Target: maximum zone-centre phonon frequency without LO shift of 179 cm⁻¹ (tolerance 8 cm⁻¹). Candidates: 9 crystals that contain antimony. Method: PET-MAD-S 1.6, UPET 0.3.1, one candidate per run.

For each candidate, the mean nearest-neighbour distance from earlier calculations is listed below.

<table>
<tr><th>candidate</th><th>structure</th><th>mean nearest-neighbour distance (Å)</th></tr>
<tr><td>K4CdSb2</td><td>R-3m</td><td>3.19</td></tr>
<tr><td>NaSb</td><td>P4/mmm</td><td>3.28</td></tr>
<tr><td>MgCuSb</td><td>P6_3/mmc</td><td>2.72</td></tr>
<tr><td>Ga7Sb6As</td><td>R3m</td><td>2.61</td></tr>
<tr><td>AlSb</td><td>zinc blende</td><td>2.68</td></tr>
<tr><td>Hf3W3Sb2</td><td>R32</td><td>2.72</td></tr>
<tr><td>TaSbO5</td><td>Pm</td><td>1.92</td></tr>
<tr><td>Al2SbAs2P</td><td>Imm2</td><td>2.46</td></tr>
<tr><td>CaZn2Sb2</td><td>P-3m1</td><td>2.79</td></tr>
</table>

The choice of the next candidate follows a trend seen in earlier results for crystals that contain antimony: a larger mean nearest-neighbour distance mostly comes with a lower maximum zone-centre phonon frequency without LO shift. Ga7Sb6As is calculated first. Result: 255 cm⁻¹. The result exceeds the target. The next choice, MgCuSb, has a larger mean nearest-neighbour distance of 2.72 Å and gives 218 cm⁻¹. Linear estimate from the last two results: mean nearest-neighbour distance ≈ 2.84 Å. Nearest remaining candidate: CaZn2Sb2 (2.79 Å), result 182 cm⁻¹. This crystal fits the search, which ends after three runs.